The question for Na2BiSbO6 (R3) is which biaxial strain in the (0001) plane gives a volume per atom of 14.8 Å³ within 0.1 Å³. Runs with PBE in VASP 6.6.1 settle it. Calculations can be done at -1, 0, +1 and +2 % only, which sets the resolution of the answer.

We start at 0 % and obtain 14.4 Å³. So far the result is too low. It is known that stretching a crystal usually gives it more volume. This points to +2 % as the next setting, which yields 14.8 Å³. The result is close enough to 14.8 Å³, and no further runs are needed.